In this example we search 10 crystals that contain scandium for a mean nearest-neighbour distance of 3.187 Å, allowing 0.030 Å, and we calculate the mean nearest-neighbour distance of one candidate at a time with PET-MAD-S 1.6 in UPET. To steer the search we use the mean atomic mass, which is already known for every candidate, as shown in the table below.

\begin{tabular}{lrr}
\hline
candidate & structure & mean atomic mass (u) \\
\hline
Sc4AlInN6 & C2/m & 33.81 \\
CuScO2 & R-3m & 35.12 \\
ScAlInN3 & I4mm & 38.13 \\
Sc2InN3 & Immm & 41.13 \\
Sc2GeTe & R-3m & 72.54 \\
ScIn3 & Cu3Au type & 97.35 \\
Sc4AlGaIn4N10 & Pm & 43.79 \\
Sc2GeTe3Se & Imm2 & 89.19 \\
Sc3InN4 & Pmm2 & 38.21 \\
ScAl3N4 & P-43m & 22.74 \\
\hline
\end{tabular}

Since earlier results for crystals that contain scandium mostly pair a higher mean atomic mass with a larger mean nearest-neighbour distance, we can use the mean atomic mass to steer the search among these candidates. The search opens with ScAl3N4, whose calculated mean nearest-neighbour distance is 1.934 Å. To raise the result, a candidate with a higher mean atomic mass is selected: Sc2GeTe3Se (89.19 u), giving 2.767 Å. Since the value is too low, the search turns to a higher mean atomic mass, choosing ScIn3 (97.35 u). It gives 3.172 Å. Since this is within the tolerance of the target, this crystal is the one we were looking for.